Al4AsP3 (R3m): band gap against shear strain between [1-100] and [0001]

For Al4AsP3 (R3m), the shear strain between [1-100] and [0001] is adjusted until the calculated band gap lies within 0.010 eV of 1.500 eV. All runs use r2SCAN+D3(BJ) in VASP. Only the settings 0, +2.25, +4.5 and +6.75 % can be computed.

The first run, at 0 %, gives 1.637 eV. An extreme setting was used first and gave a value above the target. The search is thus confined to the settings on the opposite side, of which +2.25 % is taken next. It yields 1.584 eV.

From the last two runs a linear estimate gives about +5.8 %, so the next run is at +6.75 %, the nearest setting to it. It returns 1.399 eV. Assuming a straight line through the last two results, the target lies near +4.3 %. The run is made at the closest available setting, +4.5 %, and gives 1.503 eV. The result lies within the tolerance, so the search ends here.